# Tuning the pressure to reach a chosen lattice parameter c for LiScS2 (R-3m)

We wanted to find the pressure at which the lattice parameter c of LiScS2 (R-3m) came to 17.765 Å, within 0.050 Å, and answered this with PET-OMat-S calculations in UPET 0.3.1. Only 0, 2, 4 and 8 GPa were open to calculation, so the answer had to be chosen from among these values.

A first run was made at 0 GPa. It gave 18.267 Å. At this stage the value was too high. It is known that pressure usually shortens the lattice parameters. The search therefore continued with 2 GPa, and the result was 17.971 Å. From the last two runs, a linear estimate put the target at about 3.4 GPa. The nearest setting we could use was 4 GPa. It gave 17.731 Å. This was within the tolerance of the target, and the search ended after three runs.